Which of these 13 crystals of space group R3m has a maximum zone-centre phonon frequency without LO shift of 703.00 cm⁻¹, within 20.00 cm⁻¹? We calculate the maximum zone-centre phonon frequency without LO shift for one candidate at a time, using r2SCAN in the unnamed plane-wave code.

Here is the volume per atom for each candidate, as found in earlier calculations:

```
candidate   volume per atom (Å³)
AlGaCO                    11.999
YSc3GaN5                  11.606
YSc3InN5                  12.269
Ga2In5Sb7                 33.417
AlIn4As2P3                25.689
SrZrO2                    19.152
TiMoN                     12.139
YSc3AlN5                  11.390
Ga4In3P7                  22.577
In2AsN                    21.502
Tl3AsSe3                  30.145
CdZnS2                    22.372
SnC                       16.069
```

We can use a trend seen in earlier results for crystals of space group R3m. Those with a larger volume per atom mostly have a lower maximum zone-centre phonon frequency without LO shift, which tells us where to look.

We start with Ga4In3P7. Its maximum zone-centre phonon frequency without LO shift comes out as 383.22 cm⁻¹.

Since the result is too low, the next candidate should have a smaller volume per atom. We take YSc3AlN5 (11.390 Å³) and get 687.82 cm⁻¹.

So this is the crystal we were looking for, and the search stops here after two runs.